This search asks which of 10 crystals of two elements reaches a mean nearest-neighbour distance of 1.6437 Å, with a tolerance of 0.0400 Å. The calculations use PBE+D3(BJ)-ATM in the unnamed plane-wave code and treat the candidates one by one. To guide the search, we use the mean atomic mass, which is already known for every candidate and is listed in the following table.

```
candidate	mean atomic mass (u)
MoO2 (rutile)	42.65
PtTe2 (CdI2 type)	150.09
NbAs (WC type)	83.91
WO2 (P4_2/mnm)	71.95
AlN (zinc blende)	20.49
AlN (wurtzite)	20.49
SiO2 (P3_121)	20.03
AlN (P6_3/mmc)	20.49
BN (wurtzite)	12.41
AlAu2 (I4/mmm)	140.31
```

We can let earlier results guide the search. Among crystals of two elements, those with a higher mean atomic mass have mostly also shown a larger mean nearest-neighbour distance.

To get started, we calculate AlN (P6_3/mmc) and obtain 1.9025 Å.

To bring the value down toward the target, we pick a crystal with a lower mean atomic mass, namely BN with 12.41 u. It yields 1.5607 Å.

Since the result is too low, the next candidate should have a higher mean atomic mass. SiO2, at 20.03 u, gives 1.6236 Å.

So this is the crystal we were looking for, with a result close enough to 1.6437 Å. The search took three runs.